## Finding the biaxial strain in the (001) plane at which Th2BrN2Cl (P2_1/m) reaches a given strain normal to the plane

At what biaxial strain in the (001) plane does the strain normal to the plane of Th2BrN2Cl (P2_1/m) reach 0.910 %, within 0.200 %? To be settled by r2SCAN+rVV10 calculations in the unnamed plane-wave code. Possible settings for the runs: -3, -1.5, +1.5 and +3 % only.

Began at -3 % and got 2.160 %. As the value is too high and a crystal that is stretched in a plane usually gets thinner across it, the search moves to +1.5 %. This gives -0.931 %. The last two runs, joined by a straight line, meet the target at roughly -1.2 %. Using -1.5 %, the nearest available, gives 1.037 %. Inside the tolerance, so search finished. Total: three runs.